The goal was to find, among 11 crystals that contain gallium, a crystal with a transverse speed of sound of 2.013 km/s, give or take 0.080 km/s. Candidates were calculated one by one with HSE06 in the unnamed plane-wave code.

Previous calculations supplied the starting point, namely the mean nearest-neighbour distance of each candidate, listed here.

| candidate | structure | mean nearest-neighbour distance (Å) |
|---|---|---|
| AlGaCu2O4 | R-3m | 1.8806 |
| HfZn3AlGa2 | C2/m | 2.7675 |
| Ca2GaAgSe4 | I-42m | 2.5683 |
| GaRh5P | P4/mmm | 2.4519 |
| Ga2CuAgTe2Se2 | C2 | 2.5208 |
| ZnGaCuS3 | Cm | 2.2861 |
| Ga4Cu2P2Se3S | C2 | 2.3581 |
| Al4GaCo5 | P4/mmm | 2.4363 |
| Al2GaSbAs2 | P3m1 | 2.4928 |
| HfZn3Al2Ga | C2/m | 2.7729 |
| GaNi4Ge3 | Im-3m | 2.5191 |

This rule held for crystals that contain gallium in earlier results: those with a larger mean nearest-neighbour distance mostly had a lower transverse speed of sound. It shaped the order of the search.

The search began with AlGaCu2O4, which gave 3.544 km/s. Since the value was above the target, ZnGaCuS3 was tried next, with a larger mean nearest-neighbour distance of 2.2861 Å. The result was 2.894 km/s. That was too high, so the next candidate had a larger mean nearest-neighbour distance: Ga2CuAgTe2Se2, with 2.5208 Å. It gave 2.002 km/s. This was the crystal in question, since its value lay within the tolerance of the target.